Finding the share of Ta replaced by Nb that gives SrTaO3 (cubic perovskite) the wanted density

At what share of Ta replaced by Nb does SrTaO3 (cubic perovskite) reach a density of 7.072 g/cm³, within 0.100 g/cm³? To find out, I run calculations with MACE-MPA-0 in MACE. Runs are possible only at the following settings: 0, 33.3, 66.7 and 100 %.

At 100 % the result is 5.593 g/cm³. The starting point was the extreme setting, and the value it produced was too low. Because no setting lies further out, the remaining candidates are all on one side. Running 33.3 % gives 7.082 g/cm³. This meets the target of 7.072 g/cm³ within the tolerance, which ends the search. An interpolation between runs gives about 33.7 % for exactly 7.072 g/cm³.